Problem: which of 9 crystals of space group I4/mmm that contain copper has a volume per atom of 11.43 Å³ within 0.02 Å³? The volume per atom is calculated one candidate at a time with MEAM in LAMMPS. For every candidate the mean atomic mass is available in advance:

| candidate | mean atomic mass (u) |
|---|---|
| NiCu2 | 61.9 |
| CuPd3 | 95.7 |
| Ni2Cu | 60.3 |
| Ni3Cu | 59.9 |
| Co2Cu | 60.5 |
| CoCu2 | 62.0 |
| NiCu3 | 62.3 |
| Ni2Cu3 | 61.6 |
| Cu | 63.5 |

In earlier results for crystals of space group I4/mmm that contain copper, the volume per atom mostly rises with the mean atomic mass: a higher mean atomic mass goes with a larger volume per atom. The candidates are chosen accordingly.

1. Starting with CuPd3, the calculated volume per atom is 13.77 Å³.
2. Too high. Next: NiCu2, with a lower mean atomic mass (61.9 u). Result: 11.49 Å³.
3. From a straight line through the two latest results, the mean atomic mass sought is about 61.0 u, so Co2Cu, whose mean atomic mass of 60.5 u is nearest among those remaining, is calculated next. It gives 11.43 Å³.

With this result the crystal matches the target of 11.43 Å³ within the tolerance, and the search stops.